Out of 10 crystals that contain oxygen, the aim was to find one with a band gap of 1.936 eV, allowing 0.100 eV. Candidates were calculated one after another with r2SCAN+D3(BJ)-ATM+SOC in the unnamed plane-wave code. Before any runs were made, the mean atomic mass of every candidate was available, and the table listed it.

```
candidate,structure,mean atomic mass (u)
KLiO,I4/mmm,20.68
ZnO,zinc blende,40.69
KAgO,I4/mmm,54.32
PtSO,P4/nmm,81.05
MoSO,P4/nmm,48.00
InIrO4,I4_1md,61.84
LaCuO2,R-3m,58.61
H4CN2O,Pnma,7.51
LuVO4,I4_1/amd,48.32
GaIrO4,I4_1md,54.32
```

For crystals that contain oxygen, earlier results indicated that a higher mean atomic mass mostly went with a smaller band gap. We used this to choose among the candidates.

A first run was made for ZnO, giving 1.108 eV. The value lay below the target, so the search moved to a lower mean atomic mass. For KLiO, with 20.68 u, the calculation gave 1.978 eV. The result was within the tolerance of the target, which identified this crystal as the one sought.